Our task is to find, among 8 crystals of space group P31m, a crystal whose band gap equals 1.64 eV within 0.08 eV. Calculations with PBEsol in ABINIT 10.8.3 are carried out for one candidate at a time. We begin from the values of formation energy found in earlier calculations, which are given for each candidate in the table.

```
candidate      formation energy (eV/atom)
Ga3In2SbAs3N3                       -0.03
AlIn2B3N6                           -0.32
In6AsN5                              0.02
Al2Ga3SbAs3N3                       -0.03
Ga6AsN5                             -0.43
Al6AsN5                             -1.18
Ga3B2SbAs3N3                         0.00
Mg3Zn3TeSe5                         -0.87
```

Among crystals of space group P31m, a higher formation energy has mostly gone together with a smaller band gap in earlier results. We use this tendency to choose among the candidates. Starting with Ga3B2SbAs3N3, we obtain 0.00 eV. The result falls short of the target. We therefore turn to Mg3Zn3TeSe5, whose formation energy is lower at -0.87 eV/atom, and obtain 1.63 eV. The result matches the target of 1.64 eV within the tolerance, so this is the crystal we were looking for.